**Screening crystals of space group P2/m by transverse speed of sound**

Which of 8 crystals of space group P2/m has a transverse speed of sound of 3.292 km/s, within 0.100 km/s? We calculate the transverse speed of sound for one candidate at a time with MACE-MPA-0 in MACE. Below, the candidates are listed with their known mean atomic mass.

```
candidate,mean atomic mass (u)
Mg4SiSnO8,27
HfTaC2,96
KYSO,44
CaIn2C2,59
Ba4SnPbO8,72
Y6ScInN8,50
InCuAu2Sn4,131
Cd2Sn4Se3S3,86
```

For crystals of space group P2/m, earlier results link a higher mean atomic mass to a lower transverse speed of sound in most cases. The choice of candidates follows this rule.

We start with Ba4SnPbO8 and obtain a transverse speed of sound of 2.273 km/s.

We need a higher value and therefore a lower mean atomic mass. The next candidate, KYSO (44 u), yields 3.298 km/s.

This crystal meets the target of 3.292 km/s, and the search stops here.